The volume per atom of crystals that contain boron and the choice of one crystal to match a target

The target was a volume per atom of 11.9 Å³, with a tolerance of 0.5 Å³, and the candidates were 16 crystals that contain boron. Each run used PBE in VASP and covered a single candidate. Before any runs were made, the mean atomic mass of every candidate was available, and the table listed it.

| candidate | structure | mean atomic mass (u) |
|---|---|---|
| Ba2BCl | P4/mmm | 80.2 |
| TmAuB3 | Amm2 | 79.7 |
| BaErB4 | P6/mmm | 58.0 |
| RuB2N3 | P3m1 | 27.5 |
| LiAl5B | R-3m | 21.8 |
| GaB3Sb4 | I-42m | 73.6 |
| PdB3 | P4/mmm | 34.7 |
| Al3B2P | C2/m | 22.3 |
| B5P | I-4m2 | 14.2 |
| CaB6 | P-1 | 15.0 |
| LiBC3 | P4mm | 10.8 |
| NaB3Te | Pm-3m | 36.6 |
| B3F2 | P-3m1 | 14.1 |
| CaB12 | Im-3m | 13.1 |
| CaB2 | R3m | 20.6 |
| PdIr3B | P6/mmm | 138.8 |

For crystals that contain boron, earlier results indicated that a higher mean atomic mass mostly went with a larger volume per atom. We used this to choose among the candidates. The first candidate was Ba2BCl, whose volume per atom came out as 32.3 Å³. Since the last result was too high, a candidate with a lower mean atomic mass was taken. For LiBC3 (10.8 u), 7.0 Å³ was obtained. A straight line through the last two results put the target at a mean atomic mass of about 24.2 u. Of the remaining candidates, Al3B2P came nearest, at 22.3 u, and gave 13.6 Å³. According to a straight line through the two latest points, the target corresponded to a mean atomic mass near 19.3 u. We chose CaB2, whose mean atomic mass of 20.6 u came closest, and obtained 13.1 Å³. The last value exceeded the target, so B3F2, with its lower mean atomic mass of 14.1 u, was calculated next, giving 11.7 Å³. The value was close enough to 11.9 Å³, and the search stopped with this crystal.